We look for a crystal with a net spin moment per atom of 1.78 μB, within 0.05 μB. There are 11 crystals that contain iron to choose from. Each candidate is calculated on its own, with SCAN in VASP. The structures used here come from an earlier relaxation with r2SCAN, which is another method.

For each candidate, the density of states near the Fermi level is known from earlier work. Here are the values.

| candidate | structure | DOS within 0.2 eV of the Fermi level (states/eV per atom) |
|---|---|---|
| FeCo2Pb | Heusler | 0.180 |
| MnFeP | P-62m | 0.290 |
| NbFePb2O6 | P4/mmm | 0.117 |
| MnFeAs | P-62m | 0.301 |
| LiFeSb | P4/nmm | 0.478 |
| MnFeBi | P-62m | 0.668 |
| MnFeSb | P-62m | 0.675 |
| ZnFeCo2 | Heusler | 0.927 |
| Sr2TaFeO6 | P4/mmm | 0.145 |
| FeCoPdPt | Pmmm | 0.448 |
| Sc2FeRuO6 | C2/m | 0.246 |

For crystals that contain iron, earlier results show that a higher density of states near the Fermi level mostly goes with a larger net spin moment per atom. We use this to pick the next candidate. The search begins with Sr2TaFeO6, which gives 0.47 μB. This falls short. We try MnFeSb, with a higher density of states near the Fermi level of 0.675 states/eV per atom. It gives 1.77 μB. The search ends here, after two runs. This is the crystal we looked for.